A search over crystals of space group P3m1 for a set band gap

We have 13 crystals of space group P3m1. We look for one with a band gap of 1.26 eV, within 0.06 eV. Each candidate is calculated separately with PBE+D4, using VASP.

Each candidate comes with a known mean atomic mass, shown in the table.

```
candidate    mean atomic mass (u)
Ca2BrCl3                       44
Ga3InTe2Se2                    92
AlIn2P3                        58
MgHgS2                         72
AlGa2P3                        43
ZnHgS2                         83
CdHgTeS                       118
Ga2SiTe                        74
Zn2Cd2SeS3                     66
Ga3InTe4                      104
Bi2Sb4Te5Se                   135
Ga2AsP                         61
Ga3InS4                        57
```

What do earlier results tell us? For crystals of space group P3m1, the band gap is mostly smaller when the mean atomic mass is higher. We pick candidates with this in mind. Start with Ga3InTe4. Its band gap is 0.00 eV. The value is below the target. The next candidate should have a lower mean atomic mass. We take Ga2SiTe, whose mean atomic mass is 74 u. The result is 0.00 eV. The result lies below the target. So we turn to Ca2BrCl3, which has a lower mean atomic mass of 44 u. Its value is 4.98 eV. Fit a straight line to the last two results. The target then lies at a mean atomic mass of roughly 66 u. So we take Zn2Cd2SeS3, whose mean atomic mass is 66 u. It gives 1.16 eV. The last two results define a straight line. On it, the target falls at a mean atomic mass of about 65 u. Ga2AsP comes closest, with 61 u, and gives 1.01 eV. For Ga2AsP the value moved the wrong way. The rule of thumb fails here. The mean atomic mass alone does not decide the result. We continue. We are too low. A crystal with a lower mean atomic mass should help. Ga3InS4 has 57 u and gives 1.28 eV. This crystal is the one we were looking for.